A worked example: strain along [001] under uniaxial stress and the volume per atom of NbW (Amm2)

Here we search for one setting. What strain along [001] under uniaxial stress brings the volume per atom of NbW (Amm2) to 17.053 Å³? We accept any result within 0.007 Å³. The runs use MACE with MACE-MPA-0. The answer must come from the settings we can actually run. Those are -1.6, -0.8, 0, +0.8 and +1.6 %, and only those.

Our starting point is 0 %. There the value is 17.040 Å³. We are too low at the moment. Recall that stretching a crystal usually gives it more volume. This points us to +1.6 %, which gives 17.113 Å³. The target lies between the results at 0 % and +1.6 %. So we try +0.8 %, which lies between them. It gives 17.075 Å³. No setting reaches the target. The target of 17.053 Å³ lies between the results for 0 % and +0.8 %, which are neighbours, but neither is within the tolerance. The closest is 0 %, with 17.040 Å³. A straight line between the two results reaches the target at about +0.30 %.